## Finding the biaxial strain in the (100) plane that gives In2Ge2O7 (C2/m) the mean nearest-neighbour distance we want

To find the biaxial strain in the (100) plane at which the mean nearest-neighbour distance of In2Ge2O7 (C2/m) comes to 1.8330 Å (within 0.0010 Å), I did a series of MACE-MPA-0 calculations with MACE. Runs are possible at -3.6, -2.4, -1.2 and 0 % and at no setting in between.

I started at 0 %, which gave 1.8361 Å. With the current value too high, and given that stretching a crystal usually moves its atoms apart, the sensible next step was -2.4 %. It produced 1.8258 Å. A linear estimate from the last two runs gives about -0.7 %. Running at -1.2 %, the nearest setting available, gave 1.8305 Å. Neither of the adjacent settings -1.2 % and 0 % gets within the tolerance, although 1.8330 Å lies between what they give. The best of them is -1.2 %, with 1.8305 Å. By linear interpolation the target would be reached at about -0.7 %, which is not one of the available settings.